### Searching films that contain zirconium for a given density of states near the Fermi level

The runs below search 14 films that contain zirconium for one whose density of states near the Fermi level is 0.635 states/eV per atom, allowing 0.030 states/eV per atom either way. Each run covers one candidate and uses PBEsol in GPAW 26.7.0.

Listed below is the mean nearest-neighbour distance for each candidate, known from calculations carried out earlier.

| candidate | crystal structure | film | mean nearest-neighbour distance (Å) |
|---|---|---|---|
| ScZrPt3Si2(010) | – | 9 Å, Zr at the surface | 2.542 |
| ScZrGa2(110) | Pmmm | 9.6 Å | 2.842 |
| ZrTa2C3(110) | – | 9 Å, Zr at the surface | 2.184 |
| ZrTa2Ga9(100) | C2/m | 6.9 Å | 2.609 |
| ZrSi2(001) | Cmcm | 7.3 Å | 2.512 |
| Zr2Cu(001) | – | 11 Å, Zr at the surface | 2.787 |
| ZrCuSiAs(100) | P4/nmm | 7.3 Å | 2.484 |
| Zr3Cd(111) | Cu3Au type | 10.1 Å | 3.023 |
| Zr3Ru2MoSi3(010) | Amm2 | 5.9 Å | 2.539 |
| ZrTiMo2C4(010) | C2/m | 7.7 Å | 2.075 |
| ZrSiGe(001) | C2/c | 4.5 Å | 2.551 |
| ZrPtSi2(010) | Pmc2_1 | 13.8 Å | 2.536 |
| ZrVC2(110) | P4/mmm | 8.9 Å | 2.110 |
| ZrGa3(100) | I4/mmm | 9.7 Å | 2.729 |

Among films that contain zirconium, earlier results suggest that a larger mean nearest-neighbour distance mostly goes with a higher density of states near the Fermi level. The search uses this to choose the next candidate.

The search starts with Zr3Cd(111), whose density of states near the Fermi level turns out to be 1.200 states/eV per atom.

That is above the target. The next candidate therefore has a smaller mean nearest-neighbour distance: ZrTa2Ga9(100), at 2.609 Å, which gives 0.633 states/eV per atom.

With this result the search is complete. It took two runs in total.